**Tuning the volume per atom of Sc4GaInN6 (C2/m) by biaxial strain in the (001) plane**

At which biaxial strain in the (001) plane does the volume per atom of Sc4GaInN6 (C2/m) reach 11.161 Å³, within 0.030 Å³? PBE calculations in VASP 6.6.1 are used to find out. Only -4.5, -3, -1.5 and 0 % can be used as settings for the runs.

At 0 %, the first calculation yields 11.513 Å³. The value so far is too high. Since stretching a crystal usually gives it more volume, the next run uses -3 %, which gives 11.141 Å³. With the result this close to 11.161 Å³, within the tolerance, no further runs are needed. The search took two runs.